Worked exercise: from a list of 9 crystals that contain hafnium, identify one with a formation energy of -3.2149 eV/atom, give or take 0.1000 eV/atom. The calculations use PBE in the unnamed code and are done one by one.

We begin with the mean nearest-neighbour distance of each candidate, known from previous calculations and set out below.

```
candidate          mean nearest-neighbour distance (Å)
Hf2CN (Cm)                                        2.29
HfNbPb2O6 (P4mm)                                  2.15
Hf3TiO8 (I-42m)                                   1.98
Sr2HfTiO6 (Pmm2)                                  2.09
NaHf2HO5 (Cm)                                     1.82
Hf5TiN6 (P-3m1)                                   2.25
Hf2W2C3 (R-3m)                                    2.20
HfTa2Nb2Si5 (R3m)                                 2.58
ZrHfC2 (P4/mmm)                                   2.34
```

In earlier results for crystals that contain hafnium, those with a larger mean nearest-neighbour distance have mostly had a higher formation energy, so we choose candidates with this in mind.

The search opens with Hf2CN, which gives -1.2009 eV/atom. Since the value is too high, we choose Hf3TiO8, with a smaller mean nearest-neighbour distance of 1.98 Å, and obtain -3.3147 eV/atom. That matches the target of -3.2149 eV/atom, so this crystal is the one sought.